YB2 (P6/mmm): basal-plane product of resistivity and mean free path against biaxial strain in the (0001) plane

The target is a basal-plane product of resistivity and mean free path of 10.227 ×10⁻¹⁶ Ω m² for YB2 (P6/mmm), within 0.090 ×10⁻¹⁶ Ω m². The setting to vary is the biaxial strain in the (0001) plane. Each run uses PBEsol in the unnamed plane-wave code. We can run the calculation at -3.6, -2.4, -1.2 and 0 % only.

At -3.6 %, the first run gives 8.452 ×10⁻¹⁶ Ω m². Run one used an end setting and came out too low. That leaves settings on one side only. Next is -1.2 %, which gives 9.590 ×10⁻¹⁶ Ω m².

The last two runs give a straight line. It reaches the target at about +0.1 %. We run at 0 %, the nearest setting, and get 10.188 ×10⁻¹⁶ Ω m². The result is close enough to 10.227 ×10⁻¹⁶ Ω m². The search ends after three runs.

All runs described above are listed here in order.

| strain (%) | basal-plane product of resistivity and mean free path (×10⁻¹⁶ Ω m²) |
|---|---|
| -3.6 | 8.452 |
| -1.2 | 9.590 |
| 0 | 10.188 |